Among 11 crystals that contain gallium, the aim is to find one with a band gap of 1.2 eV, within 0.2 eV, calculating one candidate at a time with HSE06 in the unnamed code. All calculations start from structures relaxed earlier with PBEsol.

Each candidate's mean atomic mass is known in advance, as the following table shows.

\begin{tabular}{lrr}
\hline
candidate & structure & mean atomic mass (u) \\
\hline
YAlGa2O6 & Cm & 35 \\
Na2GaNiF7 & Imma & 28 \\
Sc2GaInN4 & P2\_1/m & 41 \\
Al2Ga3Sb5 & R3m & 87 \\
GaIn2N3 & Imm2 & 57 \\
GaCuO2 & R3m & 41 \\
GaInO3 & R3c & 47 \\
Ga3SbN4 & P3m1 & 48 \\
GaInN2 & P-3m1 & 53 \\
Sc2Ga5InN8 & P-42m & 42 \\
Sr3TaGa3Si2O14 & P321 & 41 \\
\hline
\end{tabular}

For crystals that contain gallium, earlier results indicate that a higher mean atomic mass usually comes with a smaller band gap. The search uses this as a guide.

A first calculation for GaInN2 yields 1.5 eV. Too high a result points to a higher mean atomic mass, and GaIn2N3, at 57 u, is calculated next, yielding 1.1 eV. Here the tolerance is met, and this crystal is the one that was looked for.